Search over biaxial strain in the (0001) plane for a target band gap of BaSrO2 (R-3m)

At which biaxial strain in the (0001) plane does the band gap of BaSrO2 (R-3m) reach 2.497 eV, within 0.010 eV? PBE calculations in the unnamed plane-wave code are used to find out. Calculations are available only at -4.5, -3, -1.5 and 0 %.

At 0 %, the first calculation yields 2.685 eV. Too high a value from the first run, made at the outermost setting, leaves one side to search. Running -1.5 % next yields 2.649 eV.

The direction is right, so the search continues further, to -3 %, and obtains 2.579 eV. A straight line through the two latest results crosses the target at roughly -4.8 %. With -4.5 % as the nearest available setting, the run gives 2.494 eV. This is within the tolerance, so the search ends after four runs.